We want the strain along [110] under uniaxial stress at which RuSi (CsCl type) has a transverse strain of −0.424 %, within 0.050 %. The calculations for this are done with PET-OMAD-S in UPET. We can only run the calculations at the following settings: -1.5, -0.75, +0.75 and +1.5 %. Values in between are not available.

The calculation at +0.75 % comes first and gives −0.234 %.

The current result is too high. We can use what we know, namely that a crystal that is stretched in one direction usually shrinks across it, to pick +1.5 % as the next setting. It gives −0.456 %.

We have hit the target of −0.424 % closely enough, so no more runs are needed. In total the search took two runs.

Between the runs, the value should pass −0.424 % at about +1.392 %, if we interpolate.